Among 11 crystals of space group Immm that contain carbon, the search looks for one with a density of 6.032 g/cm³ (within 0.300 g/cm³). Each candidate is calculated separately with PBE in VASP 6.6.1. The table below lists the mean atomic mass of each candidate, which was known before the search began.

\begin{tabular}{lr}
\hline
candidate & mean atomic mass (u) \\
\hline
Hf3CN2 & 96 \\
ZrTa2C3 & 82 \\
Ta2NbC3 & 82 \\
Nb2VC3 & 45 \\
ZrTi2C3 & 37 \\
Zr2TiC3 & 44 \\
Ti5C2N3 & 31 \\
Zr2Nb3CN4 & 53 \\
TaV2C3 & 53 \\
Ta2GeC & 112 \\
ZrHf2CN2 & 81 \\
\hline
\end{tabular}

The choice of candidates is guided by earlier results for crystals of space group Immm that contain carbon. In these, a higher mean atomic mass has mostly come with a higher density.

1. For the first candidate, TaV2C3, the calculation gives 8.965 g/cm³.
2. To bring the result down, the search picks a crystal with a lower mean atomic mass: Ti5C2N3 (31 u). It gives 5.162 g/cm³.
3. A linear estimate from the last two results places the target near a mean atomic mass of 36 u. The closest remaining candidate is ZrTi2C3, at 37 u. It gives 5.511 g/cm³.
4. Drawing a straight line through the last two points gives a mean atomic mass of roughly 46 u for the target, and the nearest remaining candidate, Nb2VC3 (45 u), yields 7.045 g/cm³.
5. By a linear estimate from the last two results, the target corresponds to a mean atomic mass near 40 u. The closest remaining candidate is Zr2TiC3 (44 u), which yields 6.059 g/cm³.

It matches the target of 6.032 g/cm³, so the search ends here.